### Search among crystals that contain boron for a crystal with a specified minimum direct gap

Among 11 crystals that contain boron, the aim was to find one with a minimum direct gap of 3.3 eV within 0.4 eV. The minimum direct gap was calculated for one candidate at a time with TASK in GPAW. Before the properties were calculated, each structure had been relaxed at the PBEsol level.

The search was guided by the known mean atomic mass of each candidate, given in the table below.

| candidate | structure | mean atomic mass (u) |
|---|---|---|
| BN | wurtzite | 12 |
| GaBAs2 | R3m | 58 |
| CuBS2 | I-42d | 35 |
| YScBN3 | Imm2 | 31 |
| Be3B2O6 | P4_2/mnm | 13 |
| B3SbP2 | I-4m2 | 36 |
| B3Sb2As | Imm2 | 58 |
| AlBP2 | P-4m2 | 25 |
| BAs | zinc blende | 43 |
| BP | zinc blende | 21 |
| Al2BAs3 | Imm2 | 48 |

Earlier results for crystals that contain boron had shown a tendency for those with a higher mean atomic mass to have a smaller minimum direct gap, and the search made use of this.

The first candidate was YScBN3, for which the minimum direct gap came out as 1.4 eV. As the last result was too low, the search moved to a lower mean atomic mass and took BP (21 u), giving 3.6 eV. This value agreed with the target of 3.3 eV within the tolerance, and the crystal was taken as the one sought.